**Finding the thickness of a film with (110) faces at which LiI (rock salt) has the desired mean nearest-neighbour distance**

For LiI (rock salt), the thickness of a film with (110) faces is sought at which the mean nearest-neighbour distance equals 2.7705 Å to within 0.0080 Å. The calculations use PBEsol in GPAW. Only the settings 4.3, 8.5, 12.8 and 17 Å are available for runs.

The first run, at 4.3 Å, gives 2.6959 Å.

Since the first run was made at an extreme setting and returned a value that was too low, the search can continue in one direction only. The next run used 8.5 Å and gave 2.7669 Å.

Since this is within the tolerance, the search is closed, having taken two runs in total.